Among 11 sheets that contain iron, one with a density of states near the Fermi level of 0.35 states/eV per atom, within 0.03 states/eV per atom, was searched for by calculating candidates one by one with PBE in SIESTA. The mean nearest-neighbour distance of each candidate, known from earlier calculations, is listed in the following table.

```
candidate	mean nearest-neighbour distance (Å)
FeCuCl4	2.43
FeClO	2.12
Fe2AsI	2.54
FeBr2	2.63
FeI2	2.83
FeCuO4	1.86
FeNiO4	1.88
FeCoO4	1.88
FeCl2	2.48
FeBrCl	2.53
FeRhO4	1.91
```

Guided by earlier results for sheets that contain iron, candidates were chosen on the basis that a larger mean nearest-neighbour distance mostly goes with a higher density of states near the Fermi level among them.

1. For FeBrCl, the first candidate, the calculated density of states near the Fermi level is 0.92 states/eV per atom.
2. Being too high, the value calls for a smaller mean nearest-neighbour distance. For FeCuO4, with 1.86 Å, the result is 0.31 states/eV per atom.
3. From the last two results, a straight line meets the target at a mean nearest-neighbour distance of roughly 1.90 Å. Among those left, FeRhO4 is nearest with 1.91 Å, and its result is 0.78 states/eV per atom.
4. Next, FeNiO4 was chosen for its smaller mean nearest-neighbour distance of 1.88 Å, since the previous value was too high. It yields 0.36 states/eV per atom.

With this result within the tolerance, the crystal meets the target of 0.35 states/eV per atom, and no further candidates were examined.